The aim is to find, among 10 crystals of space group P3m1 that contain oxygen, a crystal whose minimum direct gap is 4.6 eV, to within 0.1 eV. Candidates are calculated one after the other using r2SCAN in Quantum ESPRESSO 7.5. Before these calculations, all structures had been relaxed with PBE.

The mean atomic mass of each candidate is already known and listed below.

| candidate | mean atomic mass (u) |
|---|---|
| MgZn2O3 | 33.84 |
| CuScO2 | 35.12 |
| ZrTi3O8 | 30.23 |
| ZnBeO2 | 26.60 |
| Ti3CO8 | 23.63 |
| LaYO3 | 55.16 |
| ZrHfSiO6 | 43.75 |
| YAlO3 | 32.78 |
| CsYWMoO8 | 52.47 |
| NaLiSO | 19.50 |

As a guide, earlier results show that crystals of space group P3m1 that contain oxygen with a higher mean atomic mass mostly have a larger minimum direct gap. The first candidate is ZrHfSiO6, and its minimum direct gap comes out as 2.8 eV. To bring the value up, a crystal with a higher mean atomic mass is needed. LaYO3, with a mean atomic mass of 55.16 u, gives 4.9 eV. A linear estimate from the last two results points to a mean atomic mass of about 53.53 u. CsYWMoO8, at 52.47 u, is the nearest of those left, and its result is 4.6 eV. The result falls within the tolerance, so this crystal is the answer and no more candidates need checking.